At which pressure does the lattice parameter b of Ta3VO10 (Pm) reach 3.788 Å, within 0.007 Å? MACE-MPA-0 calculations in MACE 0.3.16 answer this. The set of possible settings consists of 0, 5, 10, 15 and 20 GPa and nothing in between.

The first run, at 0 GPa, gives 3.841 Å.

We know that pressure usually shortens the lattice parameters. With the current value too high, this points to 5 GPa, which yields 3.801 Å.

We continue in the same direction to 10 GPa and get 3.764 Å.

We find no setting that satisfies the tolerance. The target 3.788 Å falls between the results of the adjacent settings 5 GPa and 10 GPa. The nearer one is 5 GPa, at 3.801 Å, and a straight line through both results crosses the target at about 6.8 GPa.